# Screen of crystals that contain oxygen by elastic constant C12

Using MACE-MPA-0 in MACE, the elastic constant C12 is calculated candidate by candidate until one of the 10 crystals that contain oxygen comes within 4.00 GPa of 101.49 GPa.

Each candidate's volume per atom comes from earlier calculations and is shown in the following table.

| candidate | structure | volume per atom (Å³) |
|---|---|---|
| La3MgO | Pm-3m | 26.50 |
| Y2AgO4 | I4/mmm | 13.68 |
| LiAgO | R3m | 12.51 |
| Ba2AlRuO6 | Fm-3m | 12.72 |
| Y2ScAlO6 | P4/mmm | 11.63 |
| Sc2TiAlO6 | R32 | 11.69 |
| Ca2NbAlO6 | P4/mmm | 11.99 |
| Ca2MgZn2O5 | R3m | 14.68 |
| LaIn2BiO6 | P-3m1 | 15.88 |
| Cd2SiGeO6 | R3 | 11.27 |

For crystals that contain oxygen, earlier results suggest that the elastic constant C12 is mostly lower where the volume per atom is larger. Candidates are chosen with this in mind.

1. The search begins with LiAgO, which gives 40.30 GPa.
2. Too low. The search turns to Cd2SiGeO6, whose volume per atom of 11.27 Å³ is smaller, and finds 131.06 GPa.
3. Drawing a straight line through the last two points, the target lies near a volume per atom of 11.67 Å³. The closest candidate left is Sc2TiAlO6, at 11.69 Å³, with a result of 179.61 GPa.
4. Contrary to the rule of thumb, Sc2TiAlO6 took the value further from the target. Clearly volume per atom does not decide everything, and the search continues. With the result too high, Ca2NbAlO6 follows, having a larger volume per atom of 11.99 Å³. It gives 100.23 GPa.

This is the crystal that was looked for, so the search ends here.